At what pressure does Cd3Hg2Te5 (R3m) reach a mean nearest-neighbour distance of 2.8715 Å, within 0.0020 Å? Calculations with PBE in VASP can answer that, as follows. Runs can be set up at 0, 0.5, 1 and 1.5 GPa, but not at any setting other than these.

Starting at 1 GPa, the calculation gives 2.8451 Å.

Here it helps to recall that pressure usually brings the atoms closer together. The value is currently too low, so the next run uses 0 GPa and gives 2.8708 Å.

That falls within the tolerance around the target, which ends the search.